The task is to find the pressure at which the density of In4SbAsP2 (P-4m2) reaches 5.42 g/cm³, within 0.03 g/cm³. This is determined by calculations with PBE in GPAW. Only the settings 0, 2, 4, 6 and 8 GPa can be run.

Run 1 at 6 GPa gives 5.59 g/cm³. The current result is too high. Since pressure raises the density, the next run uses 4 GPa, on the side this indicates. It gives 5.43 g/cm³. The result is within the tolerance, so no further runs are needed. Total: two runs.